Search for the pressure that yields a target maximum zone-centre phonon frequency without LO shift in Sr2H2BrCl (P4mm)

For Sr2H2BrCl (P4mm), the pressure yielding a maximum zone-centre phonon frequency without LO shift of 1136 cm⁻¹ to within 10 cm⁻¹ is sought. PBEsol calculations with VASP are used for this purpose. No settings other than 0, 4, 8, 12 and 16 GPa were available for the calculations.

A value of 933 cm⁻¹ results from the initial calculation at 0 GPa. The value from the first run at an extreme setting was found to be too low, which left settings on one side only. 8 GPa was taken next and gave 1054 cm⁻¹. Linear estimation based on the last two runs gives a setting of about 13.4 GPa. The run at 12 GPa, the closest available, results in 1100 cm⁻¹. From a straight line through the two most recent results, the target is expected at about 15.1 GPa. At 16 GPa, the nearest available setting, 1141 cm⁻¹ is obtained. The target of 1136 cm⁻¹ is thus met within the tolerance, and no further runs were required.